The mean nearest-neighbour distance of SiC (P6_3mc) should come to 1.8540 Å, give or take 0.0010 Å. We vary the biaxial strain in the (0001) plane and compute the mean nearest-neighbour distance with Tersoff in LAMMPS. The available settings are -1.2, 0, +1.2 and +2.4 %. No other settings can be run.

At 0 %, the first run gives 1.8710 Å.

So far the result is too high. We know that stretching a crystal usually moves its atoms apart. This points to -1.2 %, which gives 1.8544 Å. That is close enough to 1.8540 Å. The search stops after two runs.